This memo records a search among 13 crystals that contain nickel for a volume per atom of 16.9 Å³ within 0.5 Å³, calculating one candidate at a time with r2SCAN+rVV10 in the unnamed code. Known mean atomic mass for all candidates:

| candidate | structure | mean atomic mass (u) |
|---|---|---|
| Ni2Ir7 | P-31m | 162.5 |
| Ni2Mo | Immm | 71.1 |
| AlNi2Cu | P4/mmm | 52.0 |
| Rb4Ni3Pd3S8 | C2 | 60.8 |
| NiPt2Se6 | R-3 | 102.5 |
| NiSbS3 | C2/m | 55.3 |
| CoNiO2 | R-3m | 37.4 |
| NiPt | P4/mmm | 126.9 |
| In3CoNi2 | Cmmm | 86.8 |
| AlNi2AgTe4 | I-42m | 95.3 |
| CaNiO2 | Cmcm | 32.7 |
| ZrNi6Si4 | P-6m2 | 50.5 |
| In3Ni2Ag | Cmmm | 95.0 |

Within crystals that contain nickel, earlier results link a higher mean atomic mass to a larger volume per atom in most cases. The selection relies on this. First run: NiPt2Se6, giving 19.9 Å³. The result is above the target, so the next candidate has a lower mean atomic mass: In3CoNi2, at 86.8 u. It gives 16.7 Å³. The target of 16.9 Å³ is met by this crystal, and the search stops here.